The task is to find the pressure at which the Grüneisen parameter of PbS (rock salt) reaches 1.902, within 0.030. This is answered by calculations with PBEsol in VASP. Runs are possible at 0, 1, 2 and 3 GPa, and at no intermediate or other setting.

The initial calculation at 1 GPa yields 1.986. This value is too high. Since a single run does not show in which direction to move, a second run is made at 0 GPa. It gives 2.142.

A straight line through the last two runs reaches the target at about 1.5 GPa. The nearest available setting is 2 GPa, which gives 1.856. The search ends without a setting that reaches 1.902 within the tolerance. Between the neighbouring settings 1 GPa and 2 GPa the target is crossed, but neither result is close enough. Of the two, 2 GPa comes closest with 1.856. Interpolating linearly gives about 1.6 GPa.